# Sc3AlGa2N6 (Cm): lattice parameter c as a function of pressure

A search was made for the pressure that brought the lattice parameter c of Sc3AlGa2N6 (Cm) to 7.72 Å, within 0.01 Å, using calculations with PBE in the unnamed code. No settings other than 0, 4, 8, 12 and 16 GPa could be used for the runs.

Starting at 0 GPa, the calculation gave a value of 7.82 Å. The current value was too high, and because pressure usually shortens the lattice parameters, the search turned to the side this implied. At 4 GPa the result was 7.72 Å. This value satisfied the tolerance set for the target, and the search finished after two runs in total.